Among 15 crystals that contain cadmium, the task is to find a crystal whose elastic constant C13 is 32.4 GPa to within 1.0 GPa. The elastic constant C13 is calculated with rVV10, in the unnamed plane-wave code, candidate by candidate. Below is the volume per atom of each candidate, taken from earlier calculations.

```
candidate  structure  volume per atom (Å³)
SrCdPF        P4/nmm                  20.6
CdI2            R-3m                  36.5
CdI2        P4_2/nmc                  41.0
CdCoSe2        P-4m2                  24.3
CdCl2           R-3m                  25.3
CdGe2Cl6       P-3m1                  25.7
Al2Cd2Se5      P-3m1                  25.5
CdGeS2        P4/mmm                  21.0
CdGe2Br6       P-3m1                  29.8
CdAsSe3          R-3                  26.6
ZnCdC2N4        R-3m                  12.3
CaCdPF        P4/nmm                  18.8
CdPbPF        P4/nmm                  20.9
CdPSe3           R-3                  25.4
CdGe2I6        P-3m1                  36.6
```

In crystals that contain cadmium, as earlier results show, a lower elastic constant C13 mostly accompanies a larger volume per atom. The search uses this as a guide. A first calculation, for Al2Cd2Se5, gives 20.7 GPa. Too low, so the search moves to a smaller volume per atom and takes SrCdPF, with 20.6 Å³. The result is 36.4 GPa. By a linear estimate, the target corresponds to a volume per atom of about 21.8 Å³. Of the remaining candidates, CdGeS2 is closest at 21.0 Å³. Its result is 33.0 GPa. Close enough to 32.4 GPa, so this crystal is the one looked for.